Here, PBEsol calculations in VASP 6.6.1 locate the biaxial strain in the (001) plane that gives ZrNiSi2 (Pmn2_1) a volume per atom of 14.238 Å³ to within 0.020 Å³. Runs are possible at -1, -0.5, 0, +0.5 and +1 % only.

The search begins at 0 %, which yields 14.058 Å³. The current value is too low. It is known that stretching a crystal usually gives it more volume. This points the search to +0.5 %, and the run there gives 14.143 Å³. A linear estimate from the last two runs puts the target near +1.06 %. The run at +1 %, the closest setting available, gives 14.232 Å³. The value falls within the tolerance of the target, which ends the search.

The following table gives all runs in the order in which they were made.

| strain (%) | volume per atom (Å³) |
|---|---|
| 0 | 14.058 |
| 0.5 | 14.143 |
| 1 | 14.232 |